The film height of GeP (single layer) as a function of biaxial strain in its plane: locating the target

We want the biaxial strain in its plane at which the film height of GeP (single layer) comes to 4.91 Å, give or take 0.01 Å, and we are finding it with PBEsol in GPAW. Only -2.4, -1.2, 0, +1.2 and +2.4 % are open to us as settings for the runs.

We started at 0 % and got 4.96 Å. That is too high, and one run doesn't tell us which way to go, so we tried -1.2 % next. It gives 5.01 Å. The linear estimate from the two most recent runs is about +1.2 %, so we went to the nearest available setting, +1.2 %. That gives 4.91 Å. This meets the target of 4.91 Å within the tolerance, and the search is finished.